The question for MoP (WC type) is at which biaxial strain in the (10-10) plane its electron mean free path at 300 K reaches 9.25 nm, within 0.20 nm. We answer it with PBEsol calculations in the unnamed plane-wave code. The calculations can only be run at the following settings: 0, +1.5, +3 and +4.5 %.

The search begins at 0 %, where the value is 11.23 nm.

Since the first run, made at the end of the range, gave a value that was too high, every setting that could lower it lies on the same side. We take +3 % next and find 9.15 nm.

With this value inside the tolerance, the search is complete after two runs.